The aim is to find, among 12 crystals that contain manganese, a crystal whose maximum atomic spin moment is 3.80 μB, to within 0.07 μB. Candidates are calculated one after the other using PBEsol in VASP 6.6.1. The volume per atom of each candidate comes from earlier calculations and is collected in the following table.

\begin{tabular}{lrr}
\hline
candidate & structure & volume per atom (Å³) \\
\hline
MnHgS2 & Cm & 22.514 \\
MnCoNi2B2 & Cm & 8.643 \\
NbMnP & Pnma & 12.739 \\
MnBiO3 & P4mm & 11.908 \\
MnFe6Co & R-3m & 10.846 \\
CsMnSb & P4/nmm & 31.852 \\
Mn4Co2SiGe & P-4m2 & 10.968 \\
Mn3CdGe2 & P6/mmm & 15.787 \\
MnFe3CoNi3 & Pmm2 & 10.968 \\
MnPt & R-3m & 14.438 \\
SrMnO3 & C222\_1 & 11.561 \\
Mg2MnSe3 & Immm & 19.762 \\
\hline
\end{tabular}

The choice here is guided by earlier results for crystals that contain manganese, where a larger volume per atom has mostly come with a larger maximum atomic spin moment. A first calculation for NbMnP yields a maximum atomic spin moment of 0.95 μB. Too low. Moving to a larger volume per atom, the next choice is CsMnSb (31.852 Å³), which yields 3.77 μB. This is the crystal that was being looked for, so the search ends here.